### Which biaxial strain in the (001) plane brings the band gap of RuO4 (C2/c) to a set value?

The task is to find the biaxial strain in the (001) plane at which RuO4 (C2/c) has a band gap of 2.731 eV, within 0.005 eV. Calculations with TM in VASP provide the answer. The structures come from an earlier relaxation with HSE06+D3, not with the method used here. Only the settings -2, -1, 0, +1 and +2 % are available for runs.

You start at 0 % and obtain 2.762 eV. That is too high, and one run does not show which way to go, so the second run uses −2 %. It gives 2.717 eV.

A straight line through the two latest points meets the target at roughly −1.4 %. At −1 %, the nearest setting, the result is 2.741 eV. The target of 2.731 eV lies between the results for −2 % and −1 %, which are neighbours among the available settings. Neither result falls within the tolerance, so the search ends without a match. The closest is −1 % with 2.741 eV, and linear interpolation puts the target at about −1.4 %.